For 16 crystals that contain chlorine I look for a density of states near the Fermi level of 0.19 states/eV per atom, allowing 0.03 states/eV per atom. The density of states near the Fermi level is calculated in VASP 6.6.1 with r2SCAN, one candidate after another. Before these calculations I relaxed the crystal structures with a different method, PBE. Known beforehand is the mean atomic mass of each candidate. It is listed here.

| candidate | structure | mean atomic mass (u) |
|---|---|---|
| Rb2MnAuCl6 | P-3m1 | 63.55 |
| Ga2PCl | R-3m | 51.47 |
| K2HgSnCl6 | P4/mmm | 61.02 |
| Cs2TiWCl6 | P-3m1 | 71.02 |
| Zr2NCl | P-6m2 | 57.98 |
| Cd2BiCl | P-6m2 | 117.31 |
| Al2PCl | R-3m | 30.10 |
| Na2Ta2P3Cl3 | Amm2 | 60.72 |
| Hg2BiCl | R3m | 161.40 |
| CdHgAsCl | P3m1 | 105.84 |
| Cd2SbCl | P3m1 | 95.51 |
| SmY2ClO4 | P4/mmm | 53.45 |
| K2WCl2F4 | P4/mmm | 45.44 |
| MgNiPCl | I-4m2 | 37.36 |
| KSnAsCl2 | P-6m2 | 60.73 |
| Li2Ta2P3Cl3 | Amm2 | 57.51 |

Among crystals that contain chlorine, a higher mean atomic mass has mostly gone with a lower density of states near the Fermi level in earlier results. I let this guide which candidate to try.

I start with Rb2MnAuCl6 and obtain 0.40 states/eV per atom. To bring the value down I take Cd2SbCl, whose mean atomic mass of 95.51 u is higher. It yields 0.18 states/eV per atom. The search is complete after two runs, since this is the crystal sought.